# Which pressure brings the change in volume per atom of CsLiZnF4 (P4/mmm) to its target value

The question for this part of the work was at what pressure the change in volume per atom of CsLiZnF4 (P4/mmm) comes to −11.0 %, within 0.4 %. We answered it with r2SCAN calculations in the unnamed plane-wave code. The set of settings we were able to run comprises 2, 4, 6 and 8 GPa and nothing else.

Our starting point was 4 GPa, where the calculation gave −8.3 %. Since the value was above the target and one run alone gave no indication of direction, we tried 2 GPa next and obtained −4.7 %. Drawing a straight line through the two most recent results puts the target near 5.5 GPa. We therefore chose 6 GPa, which is as close as the settings allow, and found −11.2 %. This brought the search to an end after three runs: the setting 6 GPa gives −11.2 %, as close to −11.0 % as required.